### Finding the pressure that gives Ru (hcp) a chosen mean nearest-neighbour distance

For Ru (hcp), we look for the pressure at which the mean nearest-neighbour distance comes to 2.6028 Å, within 0.0020 Å. Each run is a calculation with PBEsol in Quantum ESPRESSO. Calculations are available only at the following settings: 0, 4, 8, 12 and 16 GPa.

Our starting point is 0 GPa, which gives 2.6288 Å. The value so far is too high. Since pressure usually brings the atoms closer together, the next setting should lie on the side this indicates, so we try 8 GPa. It gives 2.6106 Å.

A linear estimate from the last two runs puts the target at about 11.4 GPa. The nearest setting we can use is 12 GPa, and it gives 2.6021 Å. This is within the tolerance of the target, so the search ends here.